# Matching the volume per atom of ScGaO3 (P6_3/mmc) to a target value through the biaxial strain in the (0001) plane

At which biaxial strain in the (0001) plane does the volume per atom of ScGaO3 (P6_3/mmc) come to 11.18 Å³, within 0.02 Å³? This is determined with PBEsol in SIESTA. Calculations are available for -1, 0, +1 and +2 % only.

The first calculation, at 0 %, results in 11.07 Å³.

The result is too low, and stretching a crystal usually gives it more volume. The next setting is therefore +1 %, for which 11.18 Å³ is obtained.

With this, the tolerance is satisfied. In total, two runs were made.